We sought the pressure at which Cs2CaSnBr6 (P4/mmm) had a mean nearest-neighbour distance of 3.1209 Å, within 0.0040 Å, and answered the question with SevenNet-l3i5 in SevenNet. Calculations could be performed at 0, 0.5, 1 and 2 GPa, and at these settings alone.

At 0 GPa, the first calculation yielded 3.1461 Å.

The current result was too high. As pressure usually brings the atoms closer together, the setting was moved to 0.5 GPa, where the value came out at 3.1225 Å. This lay within the tolerance of the target, and the search ended there after two runs.